Finding the right biaxial strain in the (001) plane for a chosen band gap in Cd2SeSO8 (Amm2)

We want the biaxial strain in the (001) plane at which Cd2SeSO8 (Amm2) has a band gap of 2.08 eV, to within 0.01 eV, and we find it with PBE+D3(BJ) calculations in GPAW. The atomic positions and cell shapes come from an earlier relaxation with PBE. Runs are possible at -1.6, -0.8, 0, +0.8 and +1.6 %, and at no other settings.

We start at -1.6 % and get 2.15 eV.

The opening run sat at one end of the range of settings, and its value was too high. With only one direction left to explore, we move to -0.8 %, which produces 2.13 eV.

That was a step the right way, but not a big enough one. At 0 %, further along, the result is 2.11 eV.

The result moved toward the target without reaching it. A run further on, at +0.8 %, gives 2.08 eV.

This meets the target of 2.08 eV within the tolerance, so no further runs are needed. In all, the search took four runs.